To locate the share of Ta replaced by V at which TaB2 (P6/mmm) attains a lattice parameter a of 3.0349 Å within 0.0070 Å, we performed PBEsol calculations in Quantum ESPRESSO at several settings. The setup permits computations at 0, 33.3, 66.7 and 100 %, and no further settings are included in the series.

Starting at 33.3 %, we obtain 3.0534 Å.

The first value is above the target, and to learn which direction to take, we perform a second run at 66.7 %, where the result is 3.0204 Å. Between the neighbouring settings 33.3 % and 66.7 % the result passes the target of 3.0349 Å, but neither lies within the tolerance, so no setting is found. The nearest is 66.7 %, which gives 3.0204 Å. A linear interpolation between the two results reaches the target at roughly 52 %.